Finding the strain along [001] under uniaxial stress that gives Zr3MoC4 (C2/m) a target volume per atom

Using MACE-MPA-0 in MACE, the strain along [001] under uniaxial stress was adjusted from run to run to bring the volume per atom of Zr3MoC4 (C2/m) to 12.505 Å³, within 0.010 Å³. The available settings are limited to 0, +1.5, +3 and +4.5 %.

The search begins at 0 %, which yields 12.321 Å³. The current value is too low, and stretching a crystal usually gives it more volume. The search therefore continued with +3 %, which produced 12.506 Å³. As this is close enough to the target of 12.505 Å³, no further runs were needed. For exactly 12.505 Å³, interpolation between runs gives a setting of about +2.98 %.